Using HSE06 in VASP 6.6.1, we search for the pressure that brings the minimum direct gap of AlGa6Sb7 (Imm2) to 1.34 eV, accepting any result within 0.03 eV. Before these calculations, the structures had already been relaxed with r2SCAN. Only the settings 0, 1.5, 3 and 6 GPa are available for runs.

Our first calculation was done at 6 GPa. It gives 1.55 eV. The first run already used the setting at the end of the range, and its value came out too high. Only settings on one side remain, so the next run used 3 GPa, which gave 1.34 eV. That result falls inside the tolerance, and the search ends after two runs.